Finding the strain along [0001] under uniaxial stress that gives GeC (P6_3mc) a chosen density

Which strain along [0001] under uniaxial stress gives GeC (P6_3mc) a density of 6.12 g/cm³, within 0.01 g/cm³? To find out, we calculate the density with r2SCAN in the unnamed code at several settings. We can carry out runs at -4.5, -3, -1.5 and 0 % and at no other settings.

Our first calculation is made at 0 %. It gives 5.90 g/cm³.

So far the value is too low. Physics gives a clear hint here: stretching a crystal usually lowers its density. Following that hint, we move to −3 % and obtain 6.05 g/cm³.

A linear estimate from the last two runs puts the target near −4.4 %. The nearest setting we can use is −4.5 %, and it gives 6.12 g/cm³.

That is close enough to the target of 6.12 g/cm³, so we stop.